Which thickness of a film with (010) faces gives Pt3Se4S2 (C2/m) a work function of 5.40 eV, to within 0.01 eV? Calculations with PBEsol in ABINIT are used to find out. Consider only 5.6, 11.1, 16.7 and 22.2 Å, since runs at any other setting are not possible here.

The first run, at 16.7 Å, gives 5.19 eV. This is too low. One run does not show which direction raises the value, so a second run is made at 11.1 Å. It gives 5.23 eV.

We proceed further, to 5.6 Å, because the previous step fell short. It gives 5.40 eV. This lies within the tolerance, and the search ends.